This search varies the pressure for Ba2SnPbO6 (P4/mmm) until its volume per atom comes within 0.1 Å³ of 13.9 Å³. Each run uses r2SCAN in VASP 6.6.1. Runs are possible only at 0, 4, 8 and 12 GPa.

The first try uses 0 GPa and yields 15.0 Å³. The current result is too high. It is known that pressure lowers the volume per atom. This points to 8 GPa, which gives 14.2 Å³. By a straight line through the two latest runs, the target falls at about 11.0 GPa. The closest setting, 12 GPa, yields 13.9 Å³. The result is close enough to the target of 13.9 Å³. The search stops here.